I searched 15 crystals that contain tungsten for a formation energy of −0.7110 eV/atom, allowing 0.0300 eV/atom. The calculations were made with PBE+D3(BJ) in VASP, one candidate after another. The following table gives the volume per atom of the candidates, taken from earlier calculations.

```
candidate   structure  volume per atom (Å³)
TaWMoS6            Cm                 17.58
NbW2MoSe8       P-6m2                 20.12
W3SnSe7S         P3m1                 20.63
TaWSe4          P-3m1                 20.63
ReWSe4          P-6m2                 19.55
W2TeSe3        Pmc2_1                 21.04
W2SnS6           P3m1                 18.79
W3MoS8          P-6m2                 17.37
VW3Se7S          P3m1                 19.37
W2Mo2TeSe7         Pm                 20.39
WMoSe2S2          R3m                 18.51
W3Se2S4            Cm                 18.24
WTeS               Pm                 21.34
NbW2MoS8         P3m1                 17.63
W4Se3S5            Pm                 18.38
```

To choose the next candidate, I relied on earlier results for crystals that contain tungsten: those with a larger volume per atom mostly show a higher formation energy.

1. Starting with TaWMoS6, I obtained a formation energy of −1.0389 eV/atom.
2. As the value was too low, I moved to ReWSe4, whose volume per atom of 19.55 Å³ is larger. It gave −0.3139 eV/atom.
3. A straight line through the last two results puts the target at a volume per atom of about 18.47 Å³. Of the candidates left, WMoSe2S2 comes nearest, at 18.51 Å³, and it gave −0.7866 eV/atom.
4. A linear estimate from the last two results gives a volume per atom of about 18.68 Å³. The closest remaining candidate is W2SnS6, with 18.79 Å³, which gave −0.6086 eV/atom.

I regret that the search ended without finding a crystal that meets the requirement. By the rule that guided it and by the results obtained, the volume per atom of the wanted crystal should fall between 18.51 Å³ and 18.79 Å³. No untried candidate lies in that interval. Of all the crystals computed, WMoSe2S2 came closest, with −0.7866 eV/atom.